Target: maximum zone-centre phonon frequency without LO shift of 548.5 cm⁻¹, within 20.0 cm⁻¹, among 10 crystals that contain tungsten. Method PET-OMAD-S, program UPET 0.3.1, one candidate per run. The table below lists the volume per atom for each candidate, as obtained in earlier calculations.

| candidate | structure | volume per atom (Å³) |
|---|---|---|
| TiAl7Rh3W | P312 | 14.6 |
| Nb3W | Pmma | 17.0 |
| NbW2Si4Ge2 | C2/m | 14.2 |
| TaW3Si8 | Cmmm | 13.6 |
| Ta4NbWC6 | P3m1 | 10.8 |
| W3Mo4 | R3m | 15.5 |
| TaWCO | P3m1 | 12.5 |
| TaAl6W | C2/m | 15.2 |
| ZrTaWC3 | P3m1 | 11.2 |
| AlCuW | Imma | 13.2 |

Among crystals that contain tungsten, earlier results indicate that a larger volume per atom mostly goes with a lower maximum zone-centre phonon frequency without LO shift. The choice of candidates was guided by this.

1. Starting with W3Mo4, a maximum zone-centre phonon frequency without LO shift of 226.3 cm⁻¹ is obtained.
2. Below target, hence a candidate with a smaller volume per atom: TaWCO (volume per atom 12.5 Å³) gives 755.0 cm⁻¹.
3. From a straight line through the latest two points, a volume per atom of about 13.7 Å³ is expected. TaW3Si8 (13.6 Å³) is calculated next: 405.0 cm⁻¹.
4. The target corresponds, by a straight line through the two latest results, to a volume per atom of about 13.1 Å³. AlCuW is closest at 13.2 Å³. It gives 543.7 cm⁻¹.

This result meets the target of 548.5 cm⁻¹, so the crystal sought has been found, after four runs.